Finding a wanted elastic constant C12 among crystals that contain aluminium

Among 11 crystals that contain aluminium, one with an elastic constant C12 of 101 GPa is sought. The tolerance is 3 GPa. Candidates are calculated one after the other with PET-OMat-S in UPET. Earlier calculations supply the volume per atom. The table gives it for every candidate.

| candidate | structure | volume per atom (Å³) |
|---|---|---|
| TiNbAl6 | P4/mmm | 15.92 |
| Al4SbAsP2 | I-4 | 23.56 |
| Cr4AlGa | P4/nmm | 12.67 |
| Al3CoRh4 | P3m1 | 13.76 |
| Al2Ga3P4N | R3m | 18.95 |
| Al4CuPd | P4/mmm | 16.97 |
| Al3NiRhRu | P4mm | 13.06 |
| Na2Al2SiGe | P4mm | 21.34 |
| MgZr4AlC2 | P-6m2 | 18.20 |
| AlInAs2 | R3m | 26.44 |
| AlFeBi2O6 | R-3 | 11.97 |

Among crystals that contain aluminium, a larger volume per atom mostly goes with a lower elastic constant C12. Earlier results show this. The choice of candidate follows from it.

The search starts with Al3NiRhRu. The result is 126 GPa. The result is too high. Next comes Al4CuPd, with a larger volume per atom of 16.97 Å³. Its value is 31 GPa. A straight line through the last two results puts the target at a volume per atom of about 14.09 Å³. Of the remaining candidates, Al3CoRh4 comes nearest, at 13.76 Å³. It gives 100 GPa. That is the crystal looked for. No further candidates are needed.